At which biaxial strain in the (0001) plane does the mean nearest-neighbour distance of Zn2SeS (P3m1) reach 2.333 Å, within 0.001 Å? We answer this with LDA calculations in VASP. Runs can be performed at 0, +0.75, +1.5 and +2.25 %, but not at any intermediate setting.

Starting at 0 %, we obtain 2.327 Å.

The result so far is too low. Since stretching a crystal usually moves its atoms apart, we move to +0.75 %, which gives 2.334 Å. This is within the tolerance, so the search ends here after two runs.